### Selection from films with (0001) faces by work function

Using VASP with r2SCAN, the work function was computed candidate by candidate to find which of 10 films with (0001) faces comes to 4.181 eV within 0.050 eV. The mean nearest-neighbour distance of each candidate, known from earlier calculations, is listed in the following table.

```
candidate,crystal structure,film,mean nearest-neighbour distance (Å)
WSn2(0001),P6_222,15.0 Å,2.792
Ru(0001),hcp,12.9 Å,2.591
V3S4(0001),P6_3/m,8.0 Å,2.270
CrSi2(0001),P6_422,10.5 Å,2.396
GaP(0001),R-3m,12.7 Å,2.320
Zr3C2(0001),R-3c,10.7 Å,2.262
LuAl3(0001),P6_3/mmc,4.6 Å,2.724
WSi2(0001),P6_222,4.4 Å,2.528
Zr(0001),P6/mmm,14.5 Å,2.988
NbSi2(0001),P6_222,13.1 Å,2.569
```

Since, for films with (0001) faces, a larger mean nearest-neighbour distance has mostly been found together with a smaller work function, this trend served as a guide for the choice. To begin, LuAl3(0001) is taken, giving a work function of 3.572 eV. Since the value is below the target, the next choice is CrSi2(0001), whose mean nearest-neighbour distance is smaller at 2.396 Å. The result is 4.193 eV. The search thus ends with this crystal, which meets the target within the tolerance.